The question was which of 11 crystals of space group C2 had a Debye temperature of 204 K, within 10 K. I calculated the Debye temperature for one candidate at a time with PET-OMat-S+D3(BJ) in UPET 0.3.1. Values of volume per atom for all candidates were available from earlier calculations, as follows:

| candidate | volume per atom (Å³) |
|---|---|
| AlGa2In2P5 | 22.21 |
| Mg2Ge2Sb3As | 29.31 |
| Ga2In3P5 | 23.23 |
| Si3Ge3N8 | 10.48 |
| In5As3N2 | 22.44 |
| Cd2AsP3 | 22.59 |
| In5Sb2As3 | 31.03 |
| Cd2As3P | 24.08 |
| ZnGa4CdSe8 | 24.66 |
| Al3Ga2InSb6 | 29.91 |
| Al3GaRu2 | 13.68 |

In earlier results for crystals of space group C2, the Debye temperature was mostly lower when the volume per atom was larger, which I used to pick the next candidate.

I started with In5As3N2, which gave 269 K.

Since the value was too high, I went for Cd2As3P, with a larger volume per atom of 24.08 Å³. It came out at 212 K.

That matched the target of 204 K within the tolerance, which made this crystal the answer.